ZrO2 (P4_2/nmc): the pressure that gives a chosen elastic constant C11

Search over pressure for ZrO2 (P4_2/nmc). Target elastic constant C11: 410 GPa within 6 GPa. Each run is an r2SCAN calculation in VASP 6.6.1. Calculations can be done for 0, 5, 10, 15 and 20 GPa and for no other settings.

Starting point: 20 GPa. Result: 495 GPa. An extreme setting was used for the first run. The value it gave was too high. The search can only move one way from there. 10 GPa came next. It gave 442 GPa.

Drawing a straight line through the two latest runs points to about 4.0 GPa. So the next run is at 5 GPa, which gives 410 GPa. The value is within the tolerance. The target was 410 GPa. Runs made: three runs.